## Determination of the pressure required for a target basal-plane product of resistivity and mean free path in La (P6_3/mmc)

The aim was to identify the pressure at which La (P6_3/mmc) has a basal-plane product of resistivity and mean free path of 11.28 ×10⁻¹⁶ Ω m², within 0.04 ×10⁻¹⁶ Ω m². To this end, PBEsol calculations were carried out with the unnamed code. No runs are possible at settings other than 0, 0.5, 1, 1.5 and 2 GPa.

The first calculation, performed at 0 GPa, yielded 12.02 ×10⁻¹⁶ Ω m². The first run sat at the edge of the available settings and exceeded the target. The search therefore moved inward to 0.5 GPa, where the result was 11.99 ×10⁻¹⁶ Ω m². As the target had not yet been reached, the setting was moved further to 1 GPa, where 11.74 ×10⁻¹⁶ Ω m² was obtained. A linear estimate from the previous two runs suggests 1.92 GPa. Accordingly, 2 GPa was chosen as the nearest available setting, yielding 11.29 ×10⁻¹⁶ Ω m². This is within the tolerance, and the search was therefore ended.